Target band gap: a search across crystals that contain sulfur

I looked for a crystal among 12 crystals that contain sulfur with a band gap of 0.8 eV, within 0.1 eV, calculating the band gap for one candidate at a time with MS2 in VASP. I took the geometries from a prior relaxation with r2SCAN. The following table lists the mean atomic mass of each candidate, which was known before the search.

| candidate | structure | mean atomic mass (u) |
|---|---|---|
| K2NbAgS4 | Fddd | 50.9 |
| Cu2HgSiSe3S | Cm | 78.1 |
| Cu2HgSiS4 | I-42m | 60.5 |
| Cu3PS3 | R3c | 45.4 |
| K2Sb4S7 | C2/c | 60.7 |
| Ge2As2Te4S | Cm | 93.1 |
| Hg4Te2SeS | P3m1 | 146.1 |
| Mg2SeS | P3m1 | 39.9 |
| Zn2Cd3Se2S3 | Cm | 72.2 |
| Sc2GeS4 | I-4m2 | 41.5 |
| Mg2ZnSe2S | Cmc2_1 | 50.7 |
| K2VAgS4 | Fddd | 45.7 |

I picked the next candidate using a trend seen in earlier results for crystals that contain sulfur, where those with a higher mean atomic mass mostly have a smaller band gap. The first candidate is Zn2Cd3Se2S3, whose band gap comes out as 1.4 eV. The value is above the target. Moving to a higher mean atomic mass, I calculated Ge2As2Te4S, whose mean atomic mass is 93.1 u, and found 0.0 eV. Linearly, the last two results suggest a mean atomic mass of roughly 81.2 u. The nearest remaining candidate, Cu2HgSiSe3S (78.1 u), gives 0.3 eV. The closest value I obtained was 0.3 eV, for Cu2HgSiSe3S. Taken together with the rule used to guide the search, the results so far place the mean atomic mass of the wanted crystal between 72.2 u and 78.1 u. Because none of the remaining untried candidates lies in that window, the search ends here without a match.